The question was at which pressure the mean nearest-neighbour distance of HfTiSn2O6 (I4mm) reached 2.0037 Å, within 0.0009 Å. We answered it with PBEsol calculations in SIESTA. The available settings were 0, 4, 8 and 12 GPa. No others could be used.

The first run was at 4 GPa. It gave 2.0183 Å. Pressure usually brings the atoms closer together. The value so far was too high, so this fixed the side to search. We ran 12 GPa and obtained 2.0041 Å. That met the tolerance. The search was over after two runs.